Goal: a Debye temperature of 330.65 K, within 9.00 K, among 11 crystals that contain phosphorus. Candidates are run singly with SevenNet-0 in SevenNet 0.13.0. The candidates and their volumes per atom, from earlier calculations:

| candidate | structure | volume per atom (Å³) |
|---|---|---|
| Al2Ga5Sb4P3 | R3m | 25.702 |
| Al6SbAsP4 | Cm | 22.391 |
| Al2In4Sb5P | P3m1 | 32.444 |
| Al6SbAs4P | Cm | 23.963 |
| In3As2P | Imm2 | 28.343 |
| MnCoAs2P2 | P2/m | 14.418 |
| In4As3P | P3m1 | 28.685 |
| Cs2TiPCl | P-6m2 | 37.635 |
| Al2In4SbAs4P | P1 | 27.866 |
| ZrP | rock salt | 18.635 |
| GaIn6P7 | R3m | 25.621 |

Among crystals that contain phosphorus, a larger volume per atom has mostly gone with a lower Debye temperature in earlier results. The search uses this to choose candidates.

1. Candidate one, In4As3P, yields 205.35 K.
2. The value is too low. Al6SbAsP4, whose volume per atom is smaller at 22.391 Å³, gives 396.13 K.
3. A straight line through the last two results puts the target at a volume per atom of about 24.551 Å³. Closest among those left is Al6SbAs4P (23.963 Å³), which gives 334.84 K.

With this result inside the tolerance, this crystal is the answer. The search ends.